This search looks for the share of Hf replaced by Nb at which the Young's modulus of ZrHfCN (P3m1) comes to 347 GPa, within 2 GPa. Each run uses SevenNet-l3i5 in SevenNet 0.13.0. Only the values 0, 33.3, 66.7 and 100 % can be sampled in the calculations.

We start at 0 %. The result is 309 GPa. Run one used the outermost setting, and the value came out too low. The remaining settings are all on one side. The search moved to 66.7 %. This run gave 346 GPa. This value is close enough to the target. The search is complete after two runs.